Which of these 13 crystals that contain magnesium has a band gap of 0.91 eV, within 0.20 eV? To find out, we calculate the band gap candidate by candidate, with HSE06 in the unnamed code. The crystal structures were not relaxed with the same method. That step had already been done with PBE. Each candidate comes with a known mean atomic mass, listed here.

```
candidate,structure,mean atomic mass (u)
Mg2ZnCd4S7,R-3m,56
MgTiO3,R-3,24
MgTe,rock salt,76
Mg2Zn3CdSe3S3,P31m,58
Mg2ZnO3,Immm,27
MgAlInS4,Imma,42
MgZnO2,P4/mmm,30
Mg2Zn2Si4P5N3,P1,31
Mg2ZnGeO4,Amm2,31
MgZnSe2,P3m1,62
Mg4SiSn3P8,P3m1,46
Ca2MgTeO6,Fm-3m,33
MgZnSiGeO6,R3,29
```

The choice is guided by what earlier results show for crystals that contain magnesium. Within this group, a higher mean atomic mass mostly comes with a smaller band gap.

The calculation for Mg2ZnCd4S7 comes first and gives 1.47 eV. We are above the target, and a crystal with a higher mean atomic mass comes next: MgZnSe2, at 62 u. Its result is 2.62 eV. Against our rule of thumb, MgZnSe2 takes us away from the target. Other factors besides the mean atomic mass must matter, and we proceed with the search. Since the value is too high, the next candidate should have a higher mean atomic mass. We take MgTe, with 76 u, which gives 1.05 eV. The result lies within the tolerance, which makes this the crystal sought. No further candidates need to be checked.